At what strain along [0001] under uniaxial stress does CuI (wurtzite) reach a mean nearest-neighbour distance of 2.6439 Å, to within 0.0006 Å? Calculations with PBE in VASP can settle this. The choice is limited to 0, +1, +2 and +3 %, so any answer has to be one of those.

The first run, at 0 %, gives 2.6314 Å. At this point the result is too low. The physics helps here: stretching a crystal usually moves its atoms apart. So +1 % is the sensible next step, and it returns 2.6368 Å. From the last two results, a straight line hits the target at roughly +2.3 %. The nearest setting, +2 %, gives 2.6400 Å. The linear estimate through the last two runs is about +3.2 %. Running the nearest setting, +3 %, gives 2.6438 Å. That meets the target within the tolerance, and the search ends here.